Which strain along [0001] under uniaxial stress brings the uniaxial stress of WMoN2 (P-3m1) to a set value?

The task is to find the strain along [0001] under uniaxial stress at which WMoN2 (P-3m1) has a uniaxial stress of -2.976 GPa, within 0.600 GPa. Calculations with optB88-vdW in SIESTA 5.4.2 provide the answer. Only the settings -1, -0.5, +0.5 and +1 % are available for runs.

The first run, at +1 %, gives 6.013 GPa.

So far the result is too high. We know that more stretching needs more tensile stress. This tells us which side to search, and the next run uses +0.5 %, which gives 3.032 GPa.

The last two runs, joined by a straight line, suggest about -0.51 %. The closest available choice is -0.5 %, and it yields -3.100 GPa.

The value is within the tolerance, and the search ends after three runs.

The table below lists every run described above, in the order in which they were made.

```
strain (%)	uniaxial stress (GPa)
1	6.013
0.5	3.032
-0.5	-3.100
```